We look for the biaxial strain in the (001) plane at which the volume per atom of Fe3CoNi4Pd4 (Pmm2) reaches 12.993 Å³, within 0.020 Å³, using MACE-MPA-0 in MACE. The available settings are -1.6, -0.8, 0, +0.8 and +1.6 %, and runs are limited to these.

A first run at 0 % returns 12.901 Å³. The value so far is too low. Since stretching a crystal usually gives it more volume, the next run uses +0.8 %, which gives 12.999 Å³. Since this falls within the tolerance, no further run is needed. Exactly 12.993 Å³ should lie near +0.751 %, by interpolation between the runs.